**Finding the share of Ge replaced by P that gives GeSn (Pm) a wanted lattice parameter c**

Question: at what share of Ge replaced by P is the lattice parameter c of GeSn (Pm) equal to 8.540 Å, within 0.009 Å? Method: GFN1-xTB calculations with tblite. Keep in mind that runs can be done at 0, 6.25, 12.5 and 25 % and nowhere in between.

The search begins at 0 %, which gives 8.624 Å. The first result, taken at an end of the range, was too high. That leaves settings on one side only, so we go on with 12.5 %, which yields 8.520 Å. The runs at 0 % and 12.5 % lie on either side of the target, so we go to 6.25 % between them and get 8.543 Å. That is close enough to 8.540 Å, so we stop.